### Screening crystals of space group I-4 for a given band gap

The task is to find, among 13 crystals of space group I-4, a crystal with a band gap of 4.834 eV, within 0.200 eV. We calculate the band gap for one candidate after another, with r2SCAN in GPAW. Before these calculations, the structures were relaxed with a different method, PBEsol.

For every candidate the mean atomic mass is known in advance, as listed below.

```
candidate   mean atomic mass (u)
MgAu2SnS4                  83.15
In2HgTe4                  134.38
BPO4                       17.63
In4SbAs2P                  95.23
HfSi4GeN8                  33.97
BPS4                       28.34
CaGaInTe4                 105.00
AlGaIn2Sb4                101.67
InPS4                      45.67
Ga4SbAsP2                  67.19
SiGe5Sn2                   78.58
YTaGe2O8                   45.26
ZrHfSiGeO8                 41.54
```

For crystals of space group I-4, earlier results suggest a simple trend: the mean atomic mass and the band gap tend to move in opposite directions, so a higher mean atomic mass mostly means a smaller band gap. We let this trend guide the search.

The calculation for BPO4 comes first and gives 8.174 eV. The result is above the target. We therefore choose a candidate with a higher mean atomic mass, namely Ga4SbAsP2 at 67.19 u, and obtain 1.186 eV. The last two results give a linear estimate. The target should lie at a mean atomic mass of about 41.32 u. Among those left, ZrHfSiGeO8 is closest at 41.54 u. It yields 4.952 eV. This is close enough to the target, so we have found the crystal in question.